**Locating a crystal with a set elastic constant C11 among crystals that contain titanium**

The elastic constant C11 of 10 crystals that contain titanium is calculated one candidate at a time, with PET-OMat-S in UPET, until one reaches 405.93 GPa within 10.00 GPa. The table gives the formation energy of every candidate from earlier calculations.

| candidate | formation energy (eV/atom) |
|---|---|
| Ti2GaMo (P4/mmm) | −0.39 |
| TiNiPtRu (P4mm) | −0.31 |
| TiAl2Pt (Heusler) | −0.62 |
| ZrTi3Nb2N6 (P4/mmm) | −1.47 |
| Ti3Zn5 (P4/mmm) | −0.19 |
| ZrTiNb2N4 (R3m) | −1.35 |
| Ti3W3SiGe2 (P-62m) | −0.42 |
| BaTiCuH6 (F-43m) | −0.04 |
| TiAlWMo (F-43m) | −0.13 |
| HfTi2V2N5 (R-3m) | −1.46 |

For crystals that contain titanium, earlier results link a higher formation energy to a lower elastic constant C11 in most cases. The choice follows this rule. First candidate: TiAlWMo. Its elastic constant C11 comes out as 213.64 GPa. The value falls short of the target, so the next candidate has a lower formation energy. TiAl2Pt, at −0.62 eV/atom, gives 177.02 GPa. The result for TiAl2Pt moved away from the target, against the rule of thumb, so formation energy is not all that counts. We are below the target, so we move to a lower formation energy and take ZrTi3Nb2N6 (−1.47 eV/atom). The result is 436.42 GPa. Drawing a straight line through the two most recent results points to a formation energy of roughly −1.37 eV/atom. Among the candidates left, ZrTiNb2N4 lies closest, at −1.35 eV/atom, and its calculation returned 390.80 GPa. The last two results, joined by a straight line, suggest a formation energy of about −1.39 eV/atom. The nearest candidate still available is HfTi2V2N5 at −1.46 eV/atom. It gives 410.30 GPa. This is within the tolerance, and the search stops at this crystal after five runs.